### Search over pressure for a target lattice parameter c of AuSn8Sb (C222)

For AuSn8Sb (C222), the pressure is sought at which the lattice parameter c equals 6.61 Å to within 0.01 Å. The runs were made in VASP 6.6.1 with PBE. Calculations can be carried out only at the following settings: 0, 2, 4 and 8 GPa.

A first run was made at 0 GPa, giving 6.78 Å.
The result so far is too high. Given that pressure usually shortens the lattice parameters, the appropriate next setting is 2 GPa, and the value obtained with it is 6.72 Å.
A linear estimate from the last two runs places the target near 5.7 GPa. The closest available setting is 4 GPa, where 6.68 Å was obtained.
According to a straight line through the last two points, the target lies at about 7.5 GPa. A run at the nearest setting, 8 GPa, yielded 6.61 Å.
The tolerance is met, so the search is ended here.

All completed runs are given in the following table, listed in the order in which they were made.

```
pressure (GPa)  c (Å)
0                6.78
2                6.72
4                6.68
8                6.61
```